It was to be found at which biaxial strain in the (0001) plane the minimum direct gap of Al3GaO6 (R-3) comes to 7.71 eV, within 0.03 eV. For this, calculations were run with GLLB-SC in GPAW. The crystal structures had been relaxed with PBEsol before these calculations were made. Only -2, -1, 0, +1 and +2 % are available as settings for these runs.

First, a run at -2 % was made, giving 7.93 eV. Since the first run already used an extreme setting and its value came out too high, the search could only continue in one direction. The next run was made at 0 %, which gave 7.72 eV. This lies within the tolerance, and the search was stopped after two runs.